At what biaxial strain in the (0001) plane does ZnHgSeS (R3m) have a volume per atom of 24.13 Å³, within 0.03 Å³? This is determined by calculation, using PBEsol in SIESTA. Only the settings -1, -0.5, 0, +0.5 and +1 % are available for calculation.

A first calculation at 0 % yields 24.27 Å³. The value so far is too high. Since stretching a crystal usually gives it more volume, the next setting is −0.5 %, on the side this indicates. It gives 24.14 Å³. The value falls within tolerance, which concludes the search after two runs.